At what biaxial strain in the (010) plane does the density of ZrHfW2P4 (Pmm2) come to 9.80 g/cm³, within 0.01 g/cm³? The runs below, done with CHGNet 0.3.0 in the chgnet package, answer this. I should say that runs are possible at -2.25, -1.5, -0.75 and 0 % and at nothing in between.

I started at 0 %, which gave 9.71 g/cm³.

Up to now the value is too low. It is known that stretching a crystal usually lowers its density. Following that, the search moves on to −1.5 %, where the result is 9.80 g/cm³. This result is close enough to 9.80 g/cm³, so no further runs are needed. The search took two runs in total.